Setting the volume per atom of MgCdGe2P4 (I-4) by adjusting the biaxial strain in the (001) plane

At which biaxial strain in the (001) plane does the volume per atom of MgCdGe2P4 (I-4) reach 21.591 Å³, within 0.040 Å³? Calculations with PBEsol in Quantum ESPRESSO answer this. We are restricted to runs at -2.4, -1.2, 0, +1.2 and +2.4 %.

We start at +2.4 %. The result is 22.334 Å³. The value so far is too high. Since stretching a crystal usually gives it more volume, the next setting to try is 0 %, which gives 22.002 Å³. A linear estimate based on the last two runs gives about -3.0 %. Running at the nearest setting, -2.4 %, yields 21.583 Å³. This meets the target of 21.591 Å³ within the tolerance, and the search ends.